The question addressed here is what pressure gives BaSrHf2O6 (Imm2) a lattice parameter a of 5.769 Å, within 0.010 Å. It is answered by a sequence of vdW-DF-C09 calculations in SIESTA. Calculations are available only at the following settings: 0, 5, 10 and 20 GPa.

A first calculation at 0 GPa returns 5.831 Å. So far the result is too high. It is known that pressure usually shortens the lattice parameters. The search therefore moves to 10 GPa, which yields 5.721 Å. From the last two runs, a linear estimate puts the target at about 5.6 GPa. Of the settings available, 5 GPa lies closest, and there the result is 5.773 Å. This value meets the target of 5.769 Å within the tolerance, which concludes the search.